### Finding the share of Br replaced by Cl that gives BiBr3 (single layer) a wanted band gap

The question here concerns BiBr3 (single layer): what share of Br replaced by Cl brings its band gap to 3.116 eV, give or take 0.020 eV? Calculations with WC, carried out in FLEUR, provide the answer. The structures used here were not relaxed with the same method but had been relaxed beforehand with r2SCAN. A run is possible at each of 0, 16.7, 50, 83.3 and 100 %, and these are the only settings we can use.

A first calculation at 100 % returns 3.331 eV. An extreme setting was used for the first run, and the value it produced is too high. This leaves settings on one side only, and the natural next step is 83.3 %. That run gives 3.233 eV.

From the last two points, a straight line hits the target at about 63 %. Running at 50 %, as close as the settings allow, yields 3.111 eV. Since this is within the tolerance, no further runs are needed, and the search ends after three runs.

The following table brings together all of these runs and keeps them in the order in which they were made.

```
share replaced (%)  band gap (eV)
100                         3.331
83.3                        3.233
50                          3.111
```